This study searches among 8 crystals that contain palladium for one with a Fermi velocity of 9.2 ×10⁵ m/s, to within 0.2 ×10⁵ m/s, calculating candidates one by one with revPBE in GPAW 26.7.0. The geometries of the crystals come from an earlier relaxation with PBE.

Each candidate's mean atomic mass, which is already available, is given in the table below.

| candidate | structure | mean atomic mass (u) |
|---|---|---|
| CoNiPdRu | Pmmm | 81.3 |
| MnCoPd2 | Pmmm | 81.7 |
| FeCo2Pd | P4mm | 70.0 |
| MnCo2Pd | P4mm | 69.8 |
| AuPdSn2 | P-3m1 | 135.2 |
| Fe2CoPd | P-6m2 | 69.3 |
| Fe3Pd | Cu3Au type | 68.5 |
| InPdSn | P3m1 | 113.3 |

The search is guided by a trend seen in earlier results for crystals that contain palladium, where a higher mean atomic mass mostly comes with a higher Fermi velocity.

1. Starting with MnCo2Pd, we obtain 3.1 ×10⁵ m/s.
2. The value is below the target. The next candidate therefore has a higher mean atomic mass: InPdSn, at 113.3 u, gives 8.6 ×10⁵ m/s.
3. As the result falls short of the target, we turn to a crystal with a higher mean atomic mass, namely AuPdSn2 (135.2 u), which yields 9.3 ×10⁵ m/s.

That value is close enough to the target of 9.2 ×10⁵ m/s, so this crystal is the one sought.